Using PBE in GPAW 26.7.0, candidates from 9 crystals that contain thallium are calculated one after another to find an effective electron mass of 0.40 mₑ, within 0.02 mₑ.

Earlier calculations give the band gap of each candidate, as listed below.

```
candidate	band gap (eV)
Tl9SbAs2S9 (P3m1)	1.35
LuTlO2 (R-3m)	1.05
Tl3IrF6 (Fm-3m)	1.22
In4Tl4I3Br4Cl (I4mm)	1.55
GaInTl2Se4 (I-42m)	0.64
ZnTl2Br4 (P2_1)	3.52
ZnTl2I3Cl (P2_1)	3.08
TaTlO4 (Cmc2_1)	0.86
Tl3BiF6 (Fm-3m)	1.76
```

Earlier results for crystals that contain thallium show that those with a larger band gap mostly have a larger effective electron mass, and this guides the choice.

1. Starting with ZnTl2I3Cl, the calculation gives 0.62 mₑ.
2. Since the result is above the target, the next candidate has a smaller band gap. The choice is Tl3BiF6 (1.76 eV), which gives 0.83 mₑ.
3. Moving away from the target, the result for Tl3BiF6 goes against the rule of thumb, and the band gap is evidently not all that counts. The search goes on. Since the result is above the target, the next candidate has a smaller band gap. The choice is GaInTl2Se4 (0.64 eV), which gives 0.39 mₑ.

Its value matches the target of 0.40 mₑ within the tolerance, so the search ends here.